The net spin moment per atom of films that contain selenium: a screening study

Here the question is which of 12 films that contain selenium reaches a net spin moment per atom of 1.712 μB, give or take 0.100 μB. The net spin moment per atom is computed for one candidate at a time, with PBEsol in VASP.

The following table collects the mean nearest-neighbour distance of the candidates, as obtained in earlier calculations.

| candidate | crystal structure | film | mean nearest-neighbour distance (Å) |
|---|---|---|---|
| Eu2TeSe(110) | P4/mmm | 6.2 Å | 3.00 |
| MnFe2Se3(001) | – | 8 Å, Fe at the surface | 2.50 |
| ScMn2Se3(001) | – | 8 Å, Mn at the surface | 2.61 |
| Ti3Nb3Se2O10(100) | – | 10 Å, Se at the surface | 2.02 |
| MnSe(001) | – | 8 Å, Mn at the surface | 2.60 |
| Ti3BSe2(100) | – | 10 Å, B at the surface | 2.28 |
| CrSe(11-20) | NiAs type | 7.4 Å | 2.49 |
| Cr5Se4O6(001) | – | 7 Å, Se at the surface | 1.91 |
| Fe2TeSe(100) | Pmmn | 3.9 Å | 2.38 |
| RbGdSe2(11-20) | R-3m | 6.3 Å | 2.93 |
| Cr2SeO3(100) | – | 9 Å, Se at the surface | 1.92 |
| Gd2SeO2(101) | I4/mmm | 7.3 Å | 2.32 |

Among films that contain selenium, a larger mean nearest-neighbour distance has mostly gone with a larger net spin moment per atom in earlier results. This guides which candidate to try next.

The first candidate is Eu2TeSe(110), and its net spin moment per atom comes out as 3.495 μB. This is too high, so we move to a crystal with a smaller mean nearest-neighbour distance: Fe2TeSe(100), with 2.38 Å. It gives 0.525 μB. From a straight line through the two most recent results, the target corresponds to a mean nearest-neighbour distance of about 2.63 Å. The closest remaining crystal is ScMn2Se3(001) (2.61 Å), with a result of 1.511 μB. The result lies below the target, so we pick RbGdSe2(11-20), whose mean nearest-neighbour distance of 2.93 Å is larger. Its result is 1.750 μB. This crystal meets the target within the tolerance, and no further candidates need to be checked.